## Picking out one of the crystals of three elements with a given band gap

Among 11 crystals of three elements, which one has a band gap of 0.621 eV, within 0.060 eV? We calculate the band gap one candidate at a time with PBEsol+D3(BJ) in GPAW 26.7.0. Before any of this, the structures had been relaxed with a different method, PBE. Here is the mean atomic mass for each candidate, known before we start:

\begin{tabular}{lrr}
\hline
candidate & structure & mean atomic mass (u) \\
\hline
In2CdSe4 & spinel & 93.99 \\
AuSbS2 & C2/c & 95.71 \\
Ga2InBi3 & I-4m2 & 146.87 \\
Mg2PbO4 & spinel & 45.69 \\
GaIn3Sb4 & Pm & 112.65 \\
MgZnO2 & Pmn2\_1 & 30.42 \\
In2Ge2O7 & C2/m & 44.26 \\
Ga2PN & R3m & 46.11 \\
Al4B3P7 & Cm & 25.51 \\
Hg4Te3S & P-4m2 & 152.15 \\
In2TeSe & Pmn2\_1 & 109.05 \\
\hline
\end{tabular}

We lean on earlier results for crystals of three elements here, which show that those with a higher mean atomic mass mostly have a smaller band gap.

The first calculation is for AuSbS2, and the result is 1.292 eV.

The value lies above the target. A crystal with a higher mean atomic mass should help, so Ga2InBi3 (146.87 u) is next, giving 0.000 eV.

A straight line through the last two results puts the target at a mean atomic mass of about 122.28 u. Among the candidates left, GaIn3Sb4 comes nearest with 112.65 u, and it gives 0.000 eV.

We're below the target, so we pick In2TeSe, whose mean atomic mass of 109.05 u is lower. That gives 0.594 eV.

So the search stops here, since this crystal is the one we were after, found after four runs.